Among 14 crystals of space group I4_1/amd, we look for one with a band gap of 3.256 eV, to within 0.200 eV. Candidates are calculated one after another with PBE in VASP.

For each candidate, the mean nearest-neighbour distance is already available from previous calculations:

| candidate | mean nearest-neighbour distance (Å) |
|---|---|
| Mo2P | 2.4286 |
| NaLaO2 | 2.4423 |
| NaYO2 | 2.2995 |
| HfTa | 2.9598 |
| YInN2 | 2.3289 |
| NaScO2 | 2.1355 |
| TbVO4 | 1.8282 |
| LaAsO4 | 1.8490 |
| TaBiO4 | 1.9540 |
| InAlN2 | 2.0584 |
| NaTmO2 | 2.2914 |
| LaNO4 | 1.5720 |
| YPO4 | 1.6840 |
| SrSi2 | 2.6248 |

The choice is guided by earlier results for crystals of space group I4_1/amd: in these, a larger mean nearest-neighbour distance mostly comes with a smaller band gap.

1. For NaScO2, the first candidate, the calculated band gap is 3.489 eV.
2. Since the value exceeds the target, we move to a larger mean nearest-neighbour distance and take NaYO2, whose mean nearest-neighbour distance is 2.2995 Å. The result is 4.205 eV.
3. For NaYO2, the value moved away from the target. This shows that the mean nearest-neighbour distance is not the only factor. We continue. To lower the result, NaLaO2 is taken next, with a larger mean nearest-neighbour distance of 2.4423 Å. It gives 3.134 eV.

With 3.134 eV, NaLaO2 fulfils the condition after three runs.